This entry finds the share of Si replaced by C at which the shear modulus of Si3Ge5 (P-43m) reaches 69.89 GPa, within 2.00 GPa. Calculations with GFN1-xTB in tblite supply each value. Runs are possible at 0, 33.3, 66.7 and 100 % only.

A first run at 66.7 % returns 45.91 GPa. The value is too low, and a single run gives no direction, so the next run uses 33.3 %. It yields 37.66 GPa. The value moved away from the target. A run on the other side, at 100 %, gives 68.97 GPa. The value falls within the tolerance of the target, which ends the search.

The following table gives all runs in the order in which they were made.

```
share replaced (%)  shear modulus (GPa)
66.7                              45.91
33.3                              37.66
100                               68.97
```